The shear strain between [100] and [001] required for a given minimum direct gap of Ba2CdS3 (Pnma)

The minimum direct gap of Ba2CdS3 (Pnma) depends on the shear strain between [100] and [001]. The setting at which it reaches 2.568 eV, within 0.007 eV, is located here by calculations with r2SCAN in VASP 6.6.1. The available settings are restricted to 0, +1.8, +3.6 and +5.4 %, and no intermediate values can be computed.

The initial run is made at 0 %. It gives 2.640 eV.

The first run used a setting at one end of the available range, and its result was too high. Only settings on one side therefore remain, and the next run uses +3.6 %, which gives 2.588 eV.

On a linear estimate from the preceding two runs, the target should be met near +5.0 %. The next run is at +5.4 %, the nearest setting available, and gives 2.551 eV.

Although the target of 2.568 eV is enclosed by the results for +3.6 % and +5.4 %, two neighbouring settings, both miss the tolerance. The best available setting is therefore +5.4 %, with 2.551 eV. By linear interpolation, the target would be reached at about +4.6 %.